Our candidates are 13 crystals of space group P4mm. The goal is an elastic constant C11 of 311.2 GPa, within 10.0 GPa. Each calculation uses MACE-MPA-0 in MACE and covers one crystal.

We already know the volume per atom of each candidate from earlier calculations:

| candidate | volume per atom (Å³) |
|---|---|
| HfTi2Pb3O9 | 14.417 |
| YB5C | 9.625 |
| Nb3Mo3C4 | 12.381 |
| ZnInCdPt | 18.765 |
| TaCo3Ru3W | 13.444 |
| MnFe7Ni5Pt | 11.794 |
| ZnCo3PdPt3 | 13.739 |
| TiAlCuAg | 15.291 |
| Al2CoNi3 | 11.603 |
| ScZr3Al12 | 17.212 |
| TiVCN | 9.384 |
| Pt2SiGe | 15.299 |
| Co3Ni3Ru2 | 11.748 |

We can lean on earlier results for crystals of space group P4mm. In those, crystals with a larger volume per atom mostly had a lower elastic constant C11. The choice follows this trend.

First up is HfTi2Pb3O9, with an elastic constant C11 of 181.1 GPa. This is too low, so we go to a crystal with a smaller volume per atom. That is Co3Ni3Ru2, with 11.748 Å³. Its result is 318.7 GPa. It meets the target within the tolerance. We have found our crystal.